In this example, the pressure is sought at which the lattice parameter c of H5C9SClO (P-1) reaches 10.987 Å, within 0.010 Å. The question is answered by calculations with rVV10 in the unnamed plane-wave code. Calculations can be run only at the following settings: 0, 1, 2 and 3 GPa.

The search is started at 2 GPa, where 11.008 Å is obtained.

A value that is too high has been obtained. As pressure usually shortens the lattice parameters, the next run is made at 3 GPa. This run yields 10.953 Å. The search ends here without success. Between 2 GPa and 3 GPa there is no further setting, and the target of 10.987 Å is passed somewhere between their results, yet both lie outside the tolerance. 2 GPa gives the nearest value, 11.008 Å. Interpolating linearly, about 2.4 GPa would be needed.